Solution sheet: ionisation energy of films that contain lithium

Goal: an ionisation energy of 5.07 eV, within 0.10 eV. Candidates: 9 films that contain lithium. Method: PBEsol in CP2K 2026.2, one candidate per run. Before these calculations, the structures were relaxed with r2SCAN. Each candidate has a known band gap from earlier calculations. See the table.

```
candidate         crystal structure   film  band gap (eV)
Li5NCl2(11-20)                 R-3m  7.2 Å            1.7
LiSbO3(11-20)                   R-3  7.8 Å            2.0
LiBC(11-20)                P6_3/mmc  8.2 Å            1.1
LiBO2(010)                   P2_1/c  6.6 Å            5.3
LiGaPb2O6(10-10)              P-31m  9.3 Å            0.4
Li2CN2(100)                  I4/mmm  3.7 Å            3.7
Li5AlO4(010)                   Pmmn  6.4 Å            3.2
Ba2Li2CS(11-20)               P-6m2  8.3 Å            0.2
LiHC2O2(010)                    P-1  9.4 Å            3.0
```

We choose by band gap. For films that contain lithium, a larger band gap has mostly gone with a higher ionisation energy.

The calculation for Ba2Li2CS(11-20) comes first. It gives an ionisation energy of 2.26 eV.

The value is too low. A larger band gap should help, so we try Li5AlO4(010) (3.2 eV). It gives 4.86 eV.

Draw a straight line through the last two results. It meets the target at a band gap of about 3.4 eV. So we try Li2CN2(100), whose band gap is 3.7 eV. It gives 5.06 eV.

This is the crystal we were looking for.